# Setting the density of states near the Fermi level of HfC (rock salt) by adjusting the share of Hf replaced by V

Using PBEsol in GPAW, we look for the share of Hf replaced by V that brings the density of states near the Fermi level of HfC (rock salt) to 0.546 states/eV per atom, within 0.020 states/eV per atom. The runs are restricted to 0, 33.3, 66.7 and 100 %. No other settings can be used.

A first calculation at 33.3 % yields 0.345 states/eV per atom. Too low, then, and with one run there is no telling which direction helps. A run at 0 % follows and yields 0.148 states/eV per atom.

A linear estimate from the last two runs gives about 67 %. The nearest setting we can use is 66.7 %, and it yields 0.469 states/eV per atom. The result moved towards the target without reaching it, so 100 %, further along, is next. It yields 0.548 states/eV per atom. This meets the target of 0.546 states/eV per atom within the tolerance, so no further runs are needed.